Calculations with LDA in SIESTA 5.4.2 are used to determine the biaxial strain in the (100) plane at which TiO2 (P4_2/mnm) has a density of 4.28 g/cm³, to within 0.01 g/cm³. It should be kept in mind that the calculations were restricted to -3, -1.5, 0, +1.5 and +3 %.

We begin at 0 %, where the calculation yields 4.37 g/cm³.
The current value is too high, and the physics offers a clear guide here: stretching a crystal usually lowers its density. Following this, the search turns to +3 %, where the value is 4.29 g/cm³.
This meets the target of 4.28 g/cm³ within the tolerance, which concludes the search after two runs.